### The elastic constant C44 across crystals of space group P3m1 that contain oxygen and the search for a match

Using SevenNet-l3i5 in SevenNet, we went through 14 crystals of space group P3m1 that contain oxygen one candidate at a time, looking for one with an elastic constant C44 of 61.8 GPa, within 2.0 GPa. The formation energy of each candidate is known from earlier calculations and is listed below.

```
candidate  formation energy (eV/atom)
GaCuO2                          −1.04
Mg4SiSnO8                       −2.40
YScTi2O6                        −3.03
ZnHgO2                          −0.74
LaSc2BiO6                       −2.77
Zn4SiGeO8                       −1.67
NaLiO2                          −1.16
LaY2TiO6                        −3.17
MgZnCdO3                        −1.64
YAlO3                           −2.98
ZrHfCO                          −1.73
LaScO3                          −3.34
ScInO3                          −2.42
LuScBi2O6                       −2.26
```

Earlier work on crystals of space group P3m1 that contain oxygen shows that their formation energy and elastic constant C44 mostly move in opposite directions: a higher formation energy tends to mean a lower elastic constant C44. This informs our choice. We begin with ZnHgO2, whose elastic constant C44 comes out at 17.4 GPa. The value lies below the target, so we move to YScTi2O6, whose lower formation energy of −3.03 eV/atom should help. It gives 61.5 GPa. This meets the target of 61.8 GPa within the tolerance, so the search ends with this crystal.